Tuning the mean nearest-neighbour distance of Mg3MnTe4 (P-4m2) by varying the biaxial strain in the (001) plane

At which biaxial strain in the (001) plane does the mean nearest-neighbour distance of Mg3MnTe4 (P-4m2) reach 2.790 Å, within 0.001 Å? Answered by PBE calculations in VASP. The settings are limited to 0, +0.75, +1.5 and +2.25 %.

The first setting, +0.75 %, gives 2.787 Å. Because stretching a crystal usually moves its atoms apart and the current value is too low, +2.25 % is tried next. It gives 2.796 Å.

By a linear estimate the target lies at about +1.25 %. Next run at +1.5 %, the nearest setting: 2.792 Å. No match. The target of 2.790 Å sits between the results for the adjacent settings +0.75 % and +1.5 %, both outside tolerance. +1.5 % is closest with 2.792 Å. A straight line between the two results meets the target at roughly +1.20 %.